We search 10 crystals of space group I4/mmm that contain copper for one with a Fermi velocity of 11.1 ×10⁵ m/s. A deviation of up to 0.3 ×10⁵ m/s is accepted. Each candidate is calculated in turn with LDA in GPAW 26.7.0. The mean atomic mass of all candidates is already available. It is listed below.

| candidate | mean atomic mass (u) |
|---|---|
| NiCu3 | 62.33 |
| CuPd2 | 92.13 |
| CuPt2 | 151.24 |
| AlCu2 | 51.36 |
| Cu | 63.55 |
| AlCu3 | 54.41 |
| Hf2Cu | 140.18 |
| Cu3Pt | 96.43 |
| Zr2Cu | 82.00 |
| Al3Cu | 36.12 |

For crystals of space group I4/mmm that contain copper, earlier results link mean atomic mass and Fermi velocity. When the mean atomic mass is higher, the Fermi velocity is mostly lower. This guides the search. CuPt2 is the first candidate. It gives a Fermi velocity of 3.6 ×10⁵ m/s. This is below the target. A lower mean atomic mass should help. Cu has a mean atomic mass of 63.55 u, and its result is 11.1 ×10⁵ m/s. This crystal meets the target within the tolerance. No further candidates are needed.